# Tuning the maximum zone-centre phonon frequency without LO shift of MgGeN2 (P3m1) by biaxial strain in the (0001) plane

We look for the biaxial strain in the (0001) plane at which the maximum zone-centre phonon frequency without LO shift of MgGeN2 (P3m1) reaches 806.1 cm⁻¹, within 0.8 cm⁻¹, using PBEsol in VASP. Any run has to use one of -0.5, 0, +0.5 and +1 %.

We start at 0 % and obtain 816.8 cm⁻¹. This lies above the target. A second run at +0.5 % sets the direction and gives 811.4 cm⁻¹. A straight line through the last two runs reaches the target at about +0.99 %. The nearest available setting is +1 %, which gives 806.3 cm⁻¹. That is close enough to the target of 806.1 cm⁻¹, and the search stops here.